At which biaxial strain in the (001) plane does the band gap of HfO2 (P2_1/c) reach 4.662 eV, within 0.008 eV? This is answered by calculations with rSCAN in GPAW. The geometries come from a prior relaxation with r2SCAN, a method other than the one used for the properties. The possible settings for a run are limited to -2.25, -1.5, -0.75 and 0 %, so the answer has to be found among these values.

A first calculation at −0.75 % returns 4.620 eV. The result falls short of the target. With only one run the direction is unclear, so −2.25 % is tried as a second point and gives 4.740 eV. A straight line through the last two runs reaches the target at about −1.27 %. The nearest available setting is −1.5 %, which gives 4.665 eV. With this the target of 4.662 eV is met within the tolerance, and the search is complete.